At which strain along [1-100] under uniaxial stress does the mean nearest-neighbour distance of SiC (P3m1) equal 1.8432 Å, within 0.0005 Å? Tersoff calculations in LAMMPS 22 Jul 2025 are used to answer this. Runs are available at -1, 0, +1 and +2 % and at no intermediate or further settings.

The run at 0 % is the first and gives 1.8531 Å.

The result so far is too high. Since stretching a crystal usually moves its atoms apart, the next run used −1 %, which gave 1.8434 Å.

This is sufficiently close to the target of 1.8432 Å, so the search ends after two runs.